I wanted to find the strain along [1-100] under uniaxial stress at which LiScS2 (R-3m) has a volume per atom of 17.52 Å³ (tolerance 0.01 Å³), so I ran SIESTA 5.4.2 with PBEsol at several settings. The settings available to me are 0, +0.75, +1.5 and +2.25 %, and nothing in between.

The first calculation was at 0 %. It came out at 17.30 Å³. The value so far was too low. Since stretching a crystal usually gives it more volume, I knew which side to go to, and the next run at +0.75 % gave 17.37 Å³. A linear estimate from the two latest runs gives about +2.36 %. The nearest available setting is +2.25 %, and there the result was 17.52 Å³. This meets the target of 17.52 Å³ within the tolerance, and I ended the search after three runs.